### Solving for biaxial strain in the (001) plane: the volume per atom of CoPdTe4 (P2/m)

We look for the biaxial strain in the (001) plane that brings the volume per atom of CoPdTe4 (P2/m) to 21.70 Å³ within 0.04 Å³, using LDA in the unnamed code. Only -2.4, -1.6, -0.8 and 0 % are available as settings for the runs.

At 0 %, the first calculation yields 22.26 Å³. We know that stretching a crystal usually gives it more volume. With the current value too high, this points to -0.8 %, which yields 22.05 Å³. The linear estimate from the last two runs points to about -2.13 %. We run at -2.4 %, the closest available setting, and obtain 21.60 Å³. The target lies between the results at -2.4 % and -0.8 %, so we run at -1.6 %, between them. It gives 21.82 Å³. The search ends without a match. Settings -2.4 % and -1.6 % lie next to each other and enclose the target 21.70 Å³, yet both miss the tolerance. We report -2.4 % as the closest, at 21.60 Å³, and estimate by linear interpolation that the target corresponds to about -2.04 %.